Among 13 crystals that contain manganese, I looked for one with a volume per atom of 21.0 Å³, within 0.4 Å³. I calculated the volume per atom with PBE in VASP, one candidate at a time. For all candidates the mean atomic mass was known beforehand, as listed here.

| candidate | mean atomic mass (u) |
|---|---|
| PrErMn4Co13 (Cm) | 68.11 |
| Sr2Mn3Au6 (C2/c) | 138.35 |
| MnIn2FeO6 (R3) | 43.64 |
| MnFe2Co2Ni (P4/mmm) | 57.20 |
| Mn2CoNi (Pmm2) | 56.88 |
| Sr2ZrMnO6 (P4/mmm) | 41.74 |
| Tb2Mn3Ge5 (Ibam) | 84.58 |
| MnMoN (I4_1md) | 54.97 |
| Er3Mn11C4 (Cmmm) | 64.12 |
| Zr3TiMn8 (P3m1) | 63.42 |
| Mn2ZnSe4 (spinel) | 70.16 |
| La2Mn3Si2 (P2_1/c) | 71.26 |
| ZrMn4Al8 (I4/mmm) | 40.53 |

I chose candidates using a trend from earlier results for crystals that contain manganese. Within this group, a higher mean atomic mass is mostly accompanied by a larger volume per atom.

The first candidate was Er3Mn11C4. Its volume per atom came out as 12.2 Å³. To bring the value up, I turned to a crystal with a higher mean atomic mass. That was Sr2Mn3Au6, at 138.35 u, which gave 21.2 Å³. That matches the target of 21.0 Å³ within the tolerance, which makes this crystal the one sought. The search took two runs.